Target: a lattice parameter c of 8.682 Å for ZrHfN2O (Cm), within 0.030 Å, to be reached by adjusting the share of O replaced by S. Runs use PBEsol in VASP 6.6.1. The settings open to us are limited to 0, 33.3, 66.7 and 100 %.

First run at 66.7 % gives 8.500 Å.

Too low, with no direction known from one run. Second run at 100 %: 8.670 Å. 100 % meets the target with 8.670 Å, after two runs.